Finding the right biaxial strain in the (0001) plane for a chosen band gap in BN (P6_3/mmc)

We want the biaxial strain in the (0001) plane at which BN (P6_3/mmc) has a band gap of 3.133 eV, to within 0.020 eV, and we find it with LDA calculations in GPAW. Before these calculations, the structures had been relaxed with rev-vdW-DF2. Runs are possible at -3, -1.5, 0, +1.5 and +3 %, and at no other settings.

At 0 %, the first calculation comes out at 3.361 eV.

That lies above the target. To see which way to go, a second run is made at -1.5 %, and it gives 3.481 eV.

A linear estimate from the last two runs points to about +2.9 %. The nearest setting we can use is +3 %, and it gives 3.135 eV.

That is close enough, and the search ends.